The aim is to find the pressure for which TiTaRu2 (P4/mmm) has a lattice parameter c of 6.3813 Å, to within 0.0050 Å. Calculations with MACE-MPA-0, carried out in MACE, serve this purpose. Calculations can be performed only at the following settings: 0, 2, 4 and 8 GPa.

The search begins at 0 GPa, where the result is 6.4077 Å. The result so far is too high. The relation that pressure usually shortens the lattice parameters determines the side on which the search continues, and the calculation at 2 GPa yields 6.3803 Å. With this result the target of 6.3813 Å is met within the tolerance, and the search is complete. Interpolating between the calculated points, the target of exactly 6.3813 Å would be reached at approximately 1.93 GPa.